Which of these 8 crystals of space group P-3m1 that contain nitrogen has an elastic constant C12 of 243.18 GPa, within 4.00 GPa? We calculate the elastic constant C12 one candidate at a time, using SevenNet-0 in SevenNet 0.13.0.

Earlier runs already give the formation energy for all candidates. See the table.

| candidate | formation energy (eV/atom) |
|---|---|
| Sc2GaN3 | -1.32 |
| Ti2NbN3 | -1.51 |
| TaMoN2 | -0.68 |
| Sc2InN3 | -1.22 |
| Zr2HfCN2 | -1.51 |
| HfMo3N4 | -0.70 |
| Hf2MoCN2 | -1.03 |
| Ti6C5N | -1.08 |

Guide for the choice: among crystals of space group P-3m1 that contain nitrogen, a higher formation energy has mostly come with a higher elastic constant C12 in earlier results. The first run is on Sc2InN3. It gives 123.16 GPa. The result is below target. We move to a higher formation energy and pick TaMoN2 (-0.68 eV/atom). Result: 291.37 GPa. Above target. Next candidate: Hf2MoCN2, whose formation energy is lower at -1.03 eV/atom. Result: 215.31 GPa. Too low, so we look for a higher formation energy. HfMo3N4 has -0.70 eV/atom. It gives 245.35 GPa. This is the crystal that was looked for. The search ends after four runs.